We look for the biaxial strain in the (001) plane that brings the volume per atom of ZnCd2Te2S (Imm2) to 29.044 Å³, allowing a deviation of 0.050 Å³. The runs are Stillinger-Weber calculations carried out in LAMMPS. Calculations are available only at -2, -1, 0, +1 and +2 %, so the answer has to be chosen from among these settings.

The first run, at 0 %, gives 28.765 Å³.

The result up to now is too low. It is known that stretching a crystal usually gives it more volume, so the setting should be changed in that sense, and we therefore try +1 %, obtaining 29.035 Å³.

That is the answer: +1 %, with a value of 29.035 Å³, meets the target of 29.044 Å³, found after two runs.